This search asks which shear strain between [0001] and [11-20] gives Se (P3_121) a band gap of 0.262 eV, to within 0.004 eV. Each step is an LDA calculation in Quantum ESPRESSO. All calculations start from crystal structures that PBE+D3(BJ) has already relaxed. We can compute the crystal only at 0, +1.2, +2.4 and +3.6 %.

The search opens at 0 % with a result of 0.354 eV. The search starts at an extreme setting, and the value there is too high. That leaves only one direction to go. Setting +2.4 % comes next and yields 0.299 eV. Drawing a straight line through the two latest points puts the target near +4.0 %. At +3.6 %, the nearest setting we can use, the value is 0.264 eV. This one is within the tolerance, and the search finishes.